At which biaxial strain in the (010) plane does PdPt3Si2Ge2 (Pm) have a mean nearest-neighbour distance of 2.449 Å? A deviation of up to 0.001 Å is accepted. The search uses PET-MAD-S 1.6 calculations run in UPET 0.3.1. Only the settings -0.75, 0, +0.75 and +1.5 % are available for runs.

Run 1: 0 %. Result: 2.453 Å. The current value is too high. It is known that stretching a crystal usually moves its atoms apart. The next setting is chosen on that basis. The run uses −0.75 %. It gives 2.449 Å. The target of 2.449 Å is met within the tolerance. The search stops here.